Among 9 crystals of space group P2/m, we look for a mean nearest-neighbour distance of 2.547 Å, with a tolerance of 0.030 Å. The mean nearest-neighbour distance is calculated with PBEsol in GPAW, one crystal after another.

Below, each candidate is shown with its mean atomic mass, which is known beforehand.

```
candidate   mean atomic mass (u)
ZrTa5C6                    89.00
Ag3PdSn4                  113.11
Al6CoCu4Ir                 55.60
BaSrP4O12                  30.05
Cu3Au5Sn8                 132.82
TiV3O8                     27.39
FeNiPtIr                  125.46
TiNbAs2Cl2                 60.25
ZrTa2Mo3C6                 67.75
```

Earlier results for crystals of space group P2/m show that those with a higher mean atomic mass mostly have a larger mean nearest-neighbour distance. This guides the choice of candidates.

First we calculate BaSrP4O12 and obtain 1.812 Å.

The result is below the target. Next is Ag3PdSn4, with a higher mean atomic mass of 113.11 u, which gives 2.750 Å.

A straight line through the last two points reaches the target at a mean atomic mass near 95.13 u. The best match left is ZrTa5C6, with a mean atomic mass of 89.00 u, which gives 2.224 Å.

The search ends here without a match. Going by the results so far and the rule that guided the search, the crystal we want should have a mean atomic mass between 89.00 u and 113.11 u, but none of the candidates we have not yet tried falls in that range. The closest result was that of Ag3PdSn4, at 2.750 Å.